## Search over thickness of a film with (10-10) faces for a target electron affinity in InAs (wurtzite)

We looked for the thickness of a film with (10-10) faces at which InAs (wurtzite) has an electron affinity of 4.1 eV, to within 0.1 eV, using PBE in Quantum ESPRESSO 7.5. The possible settings were 3.8, 7.5, 11.3 and 15.1 Å, and runs were restricted to these.

A first run was made at 11.3 Å and gave 4.3 eV. The value was above the target. Since the direction was not yet known, we tried 7.5 Å next and got 4.1 eV. This was within the tolerance, so the search ended after two runs.